We look for the biaxial strain in the (100) plane that gives BaSrO4 (Cmmm) a maximum zone-centre phonon frequency without LO shift of 924.6 cm⁻¹, within 0.8 cm⁻¹, using PBEsol calculations in VASP 6.6.1. The available runs cover -1, -0.5, 0, +0.5 and +1 % and nothing in between.

The first run, at 0 %, gives 931.0 cm⁻¹. The value is above the target. One point gives no direction, so we try +1 % next and get 922.8 cm⁻¹. One result at 0 % lies on one side of the target and one at +1 % on the other, so we run at +0.5 % in between and obtain 926.8 cm⁻¹. The result for +0.5 % and the result for +1 % lie on either side of 924.6 cm⁻¹, and these two settings are neighbours, so nothing in between is available. Neither value is within the tolerance. The closest is 922.8 cm⁻¹, obtained with +1 %, and a straight line between the two results reaches the target at about +0.77 %.